Task: find the strain along [001] under uniaxial stress that brings the mean nearest-neighbour distance of SnSeS (P2/m) to 2.6742 Å (tolerance 0.0005 Å). Method: PBE+D3, program: CP2K. Only the following settings are available for calculation: 0, +1, +2 and +3 %.

First run: 0 %, result 2.6657 Å. The current result is too low. It is known that stretching a crystal usually moves its atoms apart. The search therefore moves to +2 %, which yields 2.6729 Å. The last step went the right way but not far enough, so the next run is at +3 %, further on. It gives 2.6753 Å. Between +2 % and +3 % there is no further setting, and the target 2.6742 Å falls between their results. Neither is within the tolerance. The best available setting is +3 %, which gives 2.6753 Å. Interpolating linearly gives an estimate of about +2.5 %.